Selection by electron affinity within a set of films with (11-20) faces

Among 13 films with (11-20) faces, the crystal with an electron affinity of 3.964 eV, within 0.100 eV, was searched for by calculating candidates individually with LDA in Quantum ESPRESSO. For reference, the previously calculated band gap of each candidate is given in the table.

| candidate | crystal structure | film | band gap (eV) |
|---|---|---|---|
| YAgSe2(11-20) | P3m1 | 6.2 Å | 1.18 |
| GaInAsN(11-20) | P3m1 | 3.5 Å | 1.22 |
| Zn5Se2S3(11-20) | R3m | 7.6 Å | 2.28 |
| RbScO2(11-20) | R-3m | 6.4 Å | 2.74 |
| InAs(11-20) | wurtzite | 4.3 Å | 1.65 |
| InN(11-20) | wurtzite | 5.3 Å | 0.35 |
| GaBP2(11-20) | R3m | 7.0 Å | 0.70 |
| Sc2InN3(11-20) | P3m1 | 3.4 Å | 1.44 |
| MgSnSeS(11-20) | R3m | 7.8 Å | 1.21 |
| CdHgSeS(11-20) | P3m1 | 6.3 Å | 1.42 |
| K2ICl(11-20) | R-3m | 6.8 Å | 3.50 |
| Al2Ga3As2P3(11-20) | R3m | 7.8 Å | 1.05 |
| ScInCu2O4(11-20) | P-3m1 | 4.8 Å | 0.49 |

In previous work on films with (11-20) faces, crystals with a larger band gap were found for the most part to have a smaller electron affinity. This observation informed the order in which candidates were examined.

1. ScInCu2O4(11-20) was calculated first, with an electron affinity of 4.103 eV.
2. To lower the value, a candidate with a larger band gap was selected. GaBP2(11-20), with 0.70 eV, gave 4.869 eV.
3. Against expectation, GaBP2(11-20) took the value further from the target. The band gap therefore does not determine the outcome on its own, and the search proceeded. With the result above the target, the search moved to Sc2InN3(11-20), whose band gap is larger at 1.44 eV, and obtained 2.906 eV.
4. A straight line through the last two results places the target at a band gap of about 1.04 eV. Of the remaining candidates, Al2Ga3As2P3(11-20) (1.05 eV) comes closest, and it gave 4.465 eV.
5. Joining the last two results by a straight line gives a band gap of approximately 1.18 eV for the target. The candidate nearest to this, YAgSe2(11-20) (1.18 eV), returned 3.991 eV.

As the value lies within the tolerance, this is the crystal sought, found after five runs.